This section finds the biaxial strain in the (001) plane giving SnSiO4 (Cmmm) a maximum zone-centre phonon frequency without LO shift of 798.9 cm⁻¹, within 2.0 cm⁻¹, using LDA calculations in SIESTA. The data set contains runs at 0, +0.8, +1.6 and +2.4 % and at no other settings.

The search starts at 0 %, which gives 844.3 cm⁻¹. +1.6 % is run second. The first run used an extreme setting and gave too high a value, which leaves only settings on one side. The value for +1.6 % is 813.6 cm⁻¹.

A linear estimate based on the last two runs gives +2.37 %. The closest available setting is +2.4 %. It yields 798.3 cm⁻¹. That lies within the tolerance, so no further runs are made.